**Screening crystals of three elements by band gap**

Which of 8 crystals of three elements has a band gap of 4.157 eV, within 0.200 eV? The band gap is calculated with r2SCAN+D3(BJ) in VASP 6.6.1, one candidate at a time. The structures had been relaxed with PBEsol before these calculations.

The following table gives the known mean atomic mass of every candidate.

| candidate | mean atomic mass (u) |
|---|---|
| Rb3KBi8 (P-4m2) | 164 |
| NaInSe2 (R-3m) | 74 |
| InAlN2 (P4/mmm) | 42 |
| BaSeS3 (P2_1/m) | 62 |
| NaSnN (P6_3mc) | 52 |
| Mg5ZnO6 (P-3m1) | 24 |
| Li2MgPb (P6_3/mmc) | 61 |
| AlGaO3 (Cm) | 29 |

The search draws on a trend seen earlier for crystals of three elements: a higher mean atomic mass mostly comes with a smaller band gap.

We start with NaSnN: 1.520 eV. Since the value is below the target, the next candidate has a lower mean atomic mass: Mg5ZnO6 at 24 u, giving 4.244 eV. This is the crystal the search was looking for.